Goal: a band gap of 3.73 eV ± 0.02 eV for SiC (wurtzite), by varying the biaxial strain in the (0001) plane. Calculations: PBE0@PBE, GPAW 26.7.0. All structures had been relaxed with r2SCAN first. The calculations can be run at -1.5, -0.75, 0, +0.75 and +1.5 % and at no other setting.

The run at 0 % comes out at 3.81 eV. Too high, but which way to go is not yet known. At -1.5 %: 3.64 eV. A straight line through the last two runs reaches the target near -0.71 %. The nearest available setting, -0.75 %, gives 3.73 eV. This lies within the tolerance. Done after three runs.